Here the number of layers serves as the setting to be tuned. The goal is a band gap of 1.35 eV for MoTeSe (R3m), within 0.07 eV, as calculated with PBE+D3(BJ) in GPAW. The calculations are available only at the following settings: 1, 2, 3 and 4 layers.

Starting at 3 layers, the calculation returns 0.30 eV. Since the value is too low and one run gives no direction, the next run is at 1 layer. It yields 1.36 eV. With this result, the target of 1.35 eV is met within the tolerance. The search is complete.